# Tuning the band gap of BaSrTi2O6 (Amm2) by means of the strain along [001] under uniaxial stress

Target: a band gap of 1.61 eV for BaSrTi2O6 (Amm2), within 0.02 eV. The setting varied is strain along [001] under uniaxial stress, and each run is carried out with PBEsol in VASP 6.6.1. No intermediate settings are available, as runs are limited to -4.5, -3, -1.5 and 0 %.

Starting at 0 % gives a value of 1.96 eV. The first run used a setting at the end of the available range, and its result was too high. Only settings on one side therefore remain, and the next to try is -3 %, which gives 1.71 eV. The last two runs, joined by a straight line, point to about -4.2 %. Running at the nearest available setting, -4.5 %, gives 1.61 eV. This meets the target of 1.61 eV within the tolerance, which concludes the search.